**A search among crystals that contain zinc for a given volume per atom**

Which of 14 crystals that contain zinc has a volume per atom of 13.13 Å³, to within 0.50 Å³? To answer this, candidates are calculated one after another with MACE-MPA-0, using MACE 0.3.16.

For all candidates the mean atomic mass is available in advance. The values are as follows.

| candidate | structure | mean atomic mass (u) |
|---|---|---|
| Zn6SeS5 | P3m1 | 53 |
| MgZn4CdO6 | P3 | 41 |
| Zn3N2 | I4/mmm | 45 |
| MgZn3O4 | P-43m | 36 |
| Zn2CdTe2O | Cm | 86 |
| ZrHfZn2 | P4mm | 100 |
| Mg2ZnCd5O8 | Cm | 50 |
| ZnFe3C | Pm-3m | 49 |
| CaZnCu4O6 | Pmm2 | 38 |
| La4Zn8AsP3C4 | I4mm | 65 |
| ZnGeO3 | C2/c | 37 |
| Sc3Zn2GaO8 | R-3m | 33 |
| Zn2TeSe | P-4m2 | 84 |
| ZnCu2SiO4 | P-3m1 | 36 |

For crystals that contain zinc, a higher mean atomic mass has mostly been accompanied by a larger volume per atom in earlier results. This relation is used to direct the search.

The search started from Mg2ZnCd5O8, for which the calculated volume per atom is 15.06 Å³.

The last result is too high, so a crystal with a lower mean atomic mass was taken next: MgZn4CdO6, with a mean atomic mass of 41 u. It gave 13.02 Å³.

The result matches the target of 13.13 Å³, so this is the crystal that was looked for.